To find which of 9 crystals that contain antimony comes within 0.020 mₑ of an effective hole mass of 0.500 mₑ, I ran r2SCAN+D3(BJ) in VASP for one candidate at a time. Below is the band gap of each candidate, taken from earlier calculations.

| candidate | structure | band gap (eV) |
|---|---|---|
| Bi5SbTe2S7 | Cm | 0.67 |
| Sb5As3Se12 | Pm | 0.76 |
| Bi3SbSe4S2 | Cm | 0.54 |
| Bi3SbTe6 | Pm | 0.59 |
| Bi3SbTe3Se3 | Cm | 0.39 |
| Sb6Te7Se2 | C2/m | 0.34 |
| SbSCl | Pnma | 1.86 |
| Al3SbAs2 | P3m1 | 0.83 |
| CuSbP2Se6 | C2 | 1.08 |

The choice of candidates rests on earlier results for crystals that contain antimony: those with a larger band gap mostly have a larger effective hole mass.

For Sb5As3Se12, the first candidate, the result is 0.759 mₑ. Since the value is too high, the next choice is Sb6Te7Se2, whose band gap is smaller at 0.34 eV. The result is 0.112 mₑ. A straight line through the last two results puts the target at a band gap of about 0.59 eV. Of those left, Bi3SbTe6 comes nearest (0.59 eV), and it gives 0.155 mₑ. Below the target. Bi5SbTe2S7 has a larger band gap, 0.67 eV, and gives 0.486 mₑ. This crystal is the one being sought, so the search ends after four runs.